Calculations with PET-OMat-S in UPET 0.3.1 are used to find a suitable biaxial strain in the (001) plane for Si3SnO8 (C2). The target is an in-plane stress of −0.7 GPa. The tolerance is 0.1 GPa. Calculations are restricted to the settings -2, -1, +1 and +2 %.

At +2 %, the first run gives 0.7 GPa. The current value is too high. It is known that more stretching needs more tensile stress. The search therefore moves to −1 %, which gives −0.3 GPa.

A straight line through the last two runs reaches the target at about −2.2 %. The nearest available setting is −2 %. The run at −2 % gives −0.7 GPa. The result is close enough to the target. The search finishes after three runs.